For HfSiO4 (F-43m), we vary the strain along [111] under uniaxial stress and calculate the mean nearest-neighbour distance with PBEsol in SIESTA 5.4.2 until it meets 1.682 Å, within 0.001 Å. The search is limited to the settings -3.6, -2.4, -1.2 and 0 %.

Starting at -3.6 %, the calculation gives 1.674 Å.

Because stretching a crystal usually moves its atoms apart, a result that is too low points to -2.4 % as the next setting. That run gives 1.677 Å.

A linear estimate from the last two runs puts the target near -0.4 %. We run at 0 %, the closest available setting, and obtain 1.682 Å.

With the result inside the tolerance around the target of 1.682 Å, the search finishes after three runs.